**A screen of crystals of two elements for a chosen elastic constant C44**

Which of 12 crystals of two elements has an elastic constant C44 of 15 GPa, within 3 GPa? To answer this, we run AM05 calculations in VASP, one candidate at a time.

From earlier calculations, I already know the volume per atom of every candidate:

| candidate | volume per atom (Å³) |
|---|---|
| WS3 (ReO3 type) | 24.9 |
| PbS (rock salt) | 26.0 |
| ZnS (wurtzite) | 19.4 |
| AlNi (CsCl type) | 11.7 |
| HgTe (zinc blende) | 35.0 |
| PbS (wurtzite) | 31.8 |
| Mg2Ge (antifluorite) | 21.6 |
| ZrOs (CsCl type) | 17.0 |
| SiGe (R-3m) | 21.5 |
| ThNi2 (cubic Laves) | 15.6 |
| LaP (rock salt) | 26.8 |
| WSe3 (ReO3 type) | 29.2 |

Earlier results for crystals of two elements show that those with a larger volume per atom mostly have a lower elastic constant C44. I use this to guide the choice.

We begin the search with PbS (rock salt). Its elastic constant C44 comes out as 21 GPa. With the result above the target, we turn to a larger volume per atom. The candidate LaP has a volume per atom of 26.8 Å³ and gives 33 GPa. The rule of thumb fails for LaP, whose result lies further from the target. Clearly the volume per atom does not tell the whole story, and the search goes on. Since the last value is too high, the next candidate is WSe3, with a larger volume per atom of 29.2 Å³. We obtain 15 GPa. That is close enough to 15 GPa, and the search ends with this crystal.